Share of Sn replaced by Si as a means of setting the band gap of SnO2 (Pbcn)

The aim is to determine the share of Sn replaced by Si for which SnO2 (Pbcn) attains a band gap of 2.013 eV, within a tolerance of 0.200 eV. The calculations are carried out in CP2K with PBE+D3. Relaxation of the crystal structures had been carried out beforehand with PBEsol. Calculations are available only at the following settings: 0, 25, 50, 75 and 100 %.

The initial setting is 75 %, and the corresponding result is 3.591 eV. Being too high, this value calls for a second run, since the direction cannot be inferred from one point. At 100 % the result is 5.532 eV. A straight line through the last two runs reaches the target at about 55 %. The nearest available setting is 50 %, which gives 2.294 eV. The change went the right way but fell short of the target. The setting is therefore moved further, to 25 %, where the result is 1.518 eV. No available setting meets the tolerance. The target of 2.013 eV lies between the results for the neighbouring settings 25 % and 50 %, but neither is close enough. The closer of the two is 50 %, with 2.294 eV. Linear interpolation between the two results reaches the target at about 41 %.